This entry records a search among 12 crystals of space group P-6m2 that contain selenium for a maximum atomic spin moment of 0.92 μB, within 0.02 μB. I run PBE+D3(BJ) in GPAW 26.7.0 for one candidate at a time. For reference, here is the volume per atom of every candidate from earlier calculations.

| candidate | volume per atom (Å³) |
|---|---|
| YVSe4 | 22.82 |
| ReWMo2Se8 | 19.53 |
| VBiSe2O2 | 16.55 |
| TiV3Se4S4 | 18.35 |
| V2SeS3 | 17.10 |
| VAsSe4 | 20.89 |
| VPSe4 | 19.93 |
| NbV3Se4S4 | 18.46 |
| ReMo3Se4S4 | 18.46 |
| VWSe4 | 19.55 |
| VWMo2Se8 | 19.58 |
| VMoSe4 | 19.48 |

For crystals of space group P-6m2 that contain selenium, earlier results suggest that the maximum atomic spin moment is mostly larger when the volume per atom is larger. I pick the next candidate with this in mind. The first candidate is VWMo2Se8, and its maximum atomic spin moment comes out as 0.79 μB. To bring the value up I go to a larger volume per atom: VAsSe4 at 20.89 Å³ gives 0.91 μB. So this is the one, found after two runs.